### Target defect formation energy within a set of gallium vacancies

Goal: find which of 9 gallium vacancies has a defect formation energy of 6.745 eV, within 0.200 eV. Candidates are calculated one at a time with SevenNet-0+D3(BJ) in SevenNet 0.13.0.

Earlier calculations give the following outward shift of the neighbours for the candidates:

| candidate | crystal structure | defect | mean outward shift of neighbours (Å) |
|---|---|---|---|
| AlGa2N3 | Imm2 | Ga vacancy, cell of 29 atoms | 0.1 |
| Ga8Sb2As3P3 | Pm | Ga vacancy (site 6 of 8), cell of 31 atoms | −0.3 |
| LaGa2BiO6 | R3 | Ga vacancy (site 2 of 2), cell of 29 atoms | 0.2 |
| Ga2NiS4 | – | Ga vacancy, sheet, cell of 27 atoms | −0.3 |
| Ga3SbAs2 | P3m1 | Ga vacancy (site 2 of 6), cell of 35 atoms | −0.4 |
| GaInAsP | R3m | Ga vacancy, cell of 27 atoms | −0.3 |
| Ga4Se3S | P3m1 | Ga vacancy (site 3 of 4), cell of 31 atoms | −0.6 |
| Ga2TeSe | P-6m2 | Ga vacancy (next to 1 Ga and 3 Se), cell of 31 atoms | −0.5 |
| AlGaSbAs | R3m | Ga vacancy, cell of 27 atoms | −0.3 |

The choice is guided by earlier results for gallium vacancies: there, a larger outward shift of the neighbours mostly means a higher defect formation energy. We start with the Ga vacancy in Ga2NiS4. Its defect formation energy comes out as 2.087 eV. Below target. The next candidate, the Ga vacancy in LaGa2BiO6, has a larger outward shift of the neighbours of 0.2 Å and gives 6.725 eV. With the target, 6.745 eV, met, this is the crystal sought. The search ends after two runs.